### The substitution energy of chlorine-doped crystals and the search for a target value

Which of 11 chlorine-doped crystals has a substitution energy of 0.81 eV, within 0.06 eV? This is found by calculations with PET-OMAD-S in UPET, one candidate at a time. For each candidate, distance to the site's neighbours has already been calculated. The results are given in the table.

```
candidate   crystal structure                                                                defect  mean distance to neighbours (Å)
Cu2S                 I4_1/amd  Cl-doped, +0.75% biaxial strain in the (001) plane, cell of 24 atoms                           2.3631
Cd3HgTe3Se                R3m                                            Cl-doped, cell of 32 atoms                           3.0012
ZrHfAl4C5                 R3m                                            Cl-doped, cell of 33 atoms                           2.6779
LaMo6S8                   R-3                                            Cl-doped, cell of 30 atoms                           2.5497
CuS2                     Pa-3                                            Cl-doped, cell of 24 atoms                           2.1191
Rh3Pb2S2                 R-3m                                            Cl-doped, cell of 28 atoms                           2.4359
TaSeS                       –                                     Cl-doped, sheet, cell of 36 atoms                           2.6527
Ni3Se4                   C2/m                                            Cl-doped, cell of 28 atoms                           2.4546
ZnHgS2                 P6_3mc                                            Cl-doped, cell of 32 atoms                           2.7369
HfSeS                       –                                     Cl-doped, sheet, cell of 27 atoms                           2.6583
Zn2TeSe                 P-4m2                                            Cl-doped, cell of 32 atoms                           2.6562
```

It has been found for chlorine-doped crystals that, where the distance to the site's neighbours is larger, the substitution energy is mostly lower. This guides the search. The first choice is Cl-doped Zn2TeSe, with a result of 0.34 eV. The value is too low. The next candidate, Cl-doped Rh3Pb2S2, has a smaller distance to the site's neighbours (2.4359 Å). For it, 0.45 eV is obtained. Too low a value is found. Next comes Cl-doped Cu2S, whose distance to the site's neighbours is smaller, at 2.3631 Å. The result is 0.90 eV. The search ends without a match. From the results so far and the search rule, the wanted crystal should have a distance to the site's neighbours between 2.3631 Å and 2.4359 Å. No untried candidate falls in this range. The closest result was obtained for Cl-doped Cu2S, at 0.90 eV.